Suppose we want a crystal with a shear modulus of 7.86 GPa, give or take 0.70 GPa, among 8 crystals of the Cu3Au type that contain calcium. We calculate the shear modulus of the candidates one by one with PBEsol, using VASP.

The following table gives, for each candidate, the formation energy found in earlier calculations.

| candidate | formation energy (eV/atom) |
|---|---|
| CaTl3 | -0.2804 |
| CaSn3 | -0.4658 |
| Ca3Pb | -0.4171 |
| CaIn3 | -0.3603 |
| Sr3Ca | 0.0110 |
| CaCd3 | -0.2256 |
| CaPb3 | -0.3611 |
| SrCa3 | 0.0131 |

Among crystals of the Cu3Au type that contain calcium, earlier results show that the shear modulus is mostly lower when the formation energy is higher. This guided which candidate we tried.

The calculation for CaCd3, the first candidate, gives 19.32 GPa. We need to bring the value down, so the next crystal should have a higher formation energy. We pick SrCa3 (0.0131 eV/atom) and get 7.44 GPa. This crystal is therefore the one we set out to find, with 7.86 GPa as the target, and no further candidates needed checking.